Calculations with LDA in GPAW determine which biaxial strain in the (11-20) plane brings the density of AlN (wurtzite) to 3.347 g/cm³, within 0.005 g/cm³. Only the settings -2.25, -1.5, -0.75 and 0 % are accessible to the calculations.

At 0 %, the first calculation yields 3.314 g/cm³.

The current value is too low. Since stretching a crystal usually lowers its density, the next run moves to -1.5 %, which gives 3.379 g/cm³.

The last two runs define a straight line that meets the target at about -0.76 %. At -0.75 %, the nearest setting available, the result is 3.347 g/cm³.

The result matches 3.347 g/cm³ within the tolerance. The search ends here.

All runs are collected in the following table in chronological order.

```
strain (%)  density (g/cm³)
0                     3.314
-1.5                  3.379
-0.75                 3.347
```